Which of 10 films that contain titanium has an ionisation energy of 7.45 eV, within 0.20 eV? To answer this, the ionisation energy is calculated candidate by candidate at the r2SCAN level using VASP 6.6.1. Earlier calculations provide the band gap for every candidate, as summarised in the following table.

```
candidate	crystal structure	film	band gap (eV)
TiSiO4(010)	Cmmm	6.3 Å	1.847
TiO2(010)	Pbcn	8.4 Å	3.003
Zr2HfTiO8(010)	Cmmm	6.8 Å	3.870
TiGeO4(100)	P-42_1m	4.6 Å	3.567
HfTiSe4(010)	P2_1/m	7.7 Å	1.004
Sr2TiSnO6(100)	P4/mbm	8.5 Å	2.779
Li2TiF6(001)	P4_2/mnm	13.6 Å	5.157
Ti2Pt2SiGe(11-20)	R3m	10.4 Å	0.210
TiSnS4(110)	Imma	5.0 Å	1.188
KLaTiO4(100)	P4/nmm	9.5 Å	2.978
```

The choice of candidates is guided by the observation, from earlier results for films that contain titanium, that a larger band gap tends to coincide with a higher ionisation energy.

TiGeO4(100) is calculated first and gives 8.54 eV.

As this exceeds the target, a crystal with a smaller band gap is chosen next: Sr2TiSnO6(100), with 2.779 eV, which gives 6.43 eV.

A linear estimate from the last two results suggests that the target corresponds to a band gap near 3.160 eV. The nearest remaining candidate is TiO2(010), with 3.003 eV, which yields 7.47 eV.

This crystal therefore meets the criterion of 7.45 eV, and the search concludes after three runs.